The question is this. At which biaxial strain in the (0001) plane does the minimum direct gap of LiScS2 (P3m1) reach 1.620 eV, within 0.020 eV? Calculations with PBE+D3(BJ) in GPAW will answer it. Runs are possible at -1, 0, +1 and +2 %, and at no other setting.

A first calculation at 0 % yields 1.474 eV.

The result lies too low. A single run cannot tell us the direction. A second run at -1 % gives 1.337 eV.

A straight line through the two latest results suggests about +1.1 %. Since +1 % is the nearest setting, we run there. It gives 1.612 eV.

The result is close enough to 1.620 eV. The search is complete after three runs.